### Finding the strain along [001] under uniaxial stress at which Al2Ni4BiSb (Pm) reaches a target volume per atom

The question addressed here is the strain along [001] under uniaxial stress needed for the volume per atom of Al2Ni4BiSb (Pm) to reach 14.670 Å³ within 0.005 Å³. It is answered by AM05 calculations run in SIESTA 5.4.2. Calculations are available only at -1, -0.5, 0, +0.5 and +1 %.

The first run, at 0 %, gives 14.692 Å³.

So far the value is too high. It is known that stretching a crystal usually gives it more volume. The next run accordingly used -0.5 % and obtained 14.671 Å³.

This lies within the tolerance, and the search ends after two runs.